**Searching crystals that contain aluminium for a crystal with a target minimum direct gap**

This search looks through 10 crystals that contain aluminium for a minimum direct gap of 0.67 eV, within 0.10 eV. I ran LAK calculations in VASP 6.6.1 for one candidate after another. Below, each candidate is shown with its mean atomic mass, known in advance.

```
candidate   structure  mean atomic mass (u)
Al5BP6           P3m1                    28
GaAl3N4         P-4m2                    26
CaHfAl2O6      P4/mmm                    37
AlIn2N3          P3m1                    50
Al3GaSb3As         Cm                    74
GaAl3N4         Pm-3m                    26
ScAl2In3N6       P31m                    44
Al2SeS         Pmn2_1                    41
AlIn2As3        I-4m2                    80
AlIn3As4           Pm                    84
```

I guide the choice by a trend seen in earlier results for crystals that contain aluminium: those with a higher mean atomic mass mostly have a smaller minimum direct gap. My first calculation was for ScAl2In3N6. It gave 1.94 eV. Since the value exceeds the target, I took Al3GaSb3As, whose mean atomic mass is higher at 74 u. The result was 0.85 eV. By a linear estimate from the last two results, the target corresponds to a mean atomic mass near 79 u. The closest candidate left is AlIn2As3, at 80 u. It gave 0.92 eV. Against the rule of thumb, AlIn2As3 moved away from the target. Since the mean atomic mass does not decide everything, I carried on. To bring the value down, I picked AlIn3As4, with a higher mean atomic mass (84 u), and got 0.73 eV. With this result inside the tolerance, I have found the crystal, after four runs.